Matching a target minimum direct gap within a set of crystals that contain copper

This search asks which of 10 crystals that contain copper reaches a minimum direct gap of 0.39 eV, within 0.06 eV. The minimum direct gap is computed for a single candidate at each step, with optB88-vdW in VASP. The geometries used here come from an earlier relaxation with PBE+D3(BJ). Below, each candidate is listed with its mean atomic mass, which we already know.

| candidate | structure | mean atomic mass (u) |
|---|---|---|
| ScCuCl4 | P2/m | 41.72 |
| InCuI3Br | Cm | 106.50 |
| CuBiCl4 | C2/m | 69.05 |
| YCuCl4 | P2/m | 49.04 |
| CuCl | P4_2/ncm | 49.50 |
| AlCuCl4 | P2/m | 38.72 |
| GaCuCl4 | P2/m | 45.84 |
| ScCuI3Br | Cm | 94.85 |
| InCuCl4 | P2/m | 53.36 |
| AlCuI3Br | Cm | 91.86 |

In earlier results for crystals that contain copper, mean atomic mass and minimum direct gap mostly move in opposite directions: a higher mean atomic mass tends to mean a smaller minimum direct gap.

The first candidate is AlCuI3Br, with a minimum direct gap of 0.90 eV. With the result above the target, the next choice is InCuI3Br, which has a higher mean atomic mass of 106.50 u. Its result is 0.38 eV. That meets the target of 0.39 eV, and this crystal is the one we were after.